A target maximum gap near the Fermi level among germanium-doped crystals

We want a crystal among 8 germanium-doped crystals whose maximum gap near the Fermi level is 1.03 eV to within 0.05 eV. Each candidate is calculated separately with PBEsol in VASP 6.6.1. Known distances to the site's neighbours from earlier calculations, one per candidate:

\begin{tabular}{lrrr}
\hline
candidate & crystal structure & defect & mean distance to neighbours (Å) \\
\hline
AlGa2N3 & Cmc2\_1 & Ge-doped, cell of 24 atoms & 1.924 \\
Hg6Si2O7 & C2/m & Ge-doped, cell of 30 atoms & 1.756 \\
Al7Sb3As2P2 & R3m & Ge-doped, cell of 42 atoms & 2.457 \\
Al2Ga3As2P3 & Cm & Ge-doped, cell of 30 atoms & 2.429 \\
Al4As3P & Amm2 & Ge-doped, cell of 32 atoms & 2.466 \\
ZrHfSi2O8 & I-4m2 & Ge-doped, cell of 36 atoms & 1.732 \\
Al3As2P & P3m1 & Ge-doped, +1.2\% biaxial strain in the (0001) plane, cell of 24 atoms & 2.468 \\
ScInN2 & R-3m & Ge-doped, −2\% biaxial strain in the (0001) plane, cell of 28 atoms & 2.202 \\
\hline
\end{tabular}

Earlier calculations on germanium-doped crystals show distances to the site's neighbours and maximum gaps near the Fermi level mostly moving in opposite directions: a larger distance to the site's neighbours tends to come with a smaller maximum gap near the Fermi level. The search relies on this.

The search starts with Ge-doped ZrHfSi2O8, which yields 4.75 eV. This is too high, so the next candidate has a larger distance to the site's neighbours: Ge-doped Al3As2P, at 2.468 Å. It gives 1.05 eV. That matches the target of 1.03 eV, and the search among the crystals stops here.